### Strain along [0001] under uniaxial stress needed to reach a target density for Ti4WC5 (R-3m)

At which strain along [0001] under uniaxial stress does the density of Ti4WC5 (R-3m) reach 7.18 g/cm³, within 0.01 g/cm³? Calculations with PBEsol in VASP 6.6.1 answer this. Sampling is restricted to -1, 0, +1 and +2 %, with nothing in between.

A first calculation at -1 % returns 7.29 g/cm³. So far the result is too high. Because stretching a crystal usually lowers its density, the search turns to 0 %. The run there gives 7.26 g/cm³.

By a linear estimate, the target lies at about +2.7 %. Running at the nearest setting, +2 %, yields 7.18 g/cm³. This falls within the tolerance, so the search for 7.18 g/cm³ ends with three runs.